Which share of Zr replaced by Sn brings the formation energy of Zr3HfO8 (C2/m) to a set value?

Which share of Zr replaced by Sn gives Zr3HfO8 (C2/m) a formation energy of -3.088 eV/atom, to within 0.070 eV/atom? Runs with PBEsol in Quantum ESPRESSO 7.5 settle the question. You can run the calculation only at 0, 33.3, 66.7 and 100 %.

The search begins at 100 %, which gives -2.200 eV/atom. The first value is too high, and the setting behind it already lies at the edge of the range. The remaining candidates all lie on one side, and 33.3 % comes next. It yields -3.058 eV/atom. That meets the target within the tolerance. The search ends here, after two runs.